Task: find the biaxial strain in the (10-10) plane that gives Zn2GeSnO6 (R3) a volume per atom of 10.997 Å³, within 0.040 Å³. The answer comes from SevenNet-0 calculations done in SevenNet 0.13.0. A run can be set up at -3, -1.5, 0, +1.5 and +3 %, but not at any other setting.

The first setting is 0 %, and it gives 10.827 Å³. The current result is too low, and stretching a crystal usually gives it more volume. The search therefore continues with +3 %, which gives 11.210 Å³. A linear estimate from the last two runs points to about +1.3 %. The closest setting on offer is +1.5 %. It gives 11.015 Å³. This is within the tolerance. The search is complete.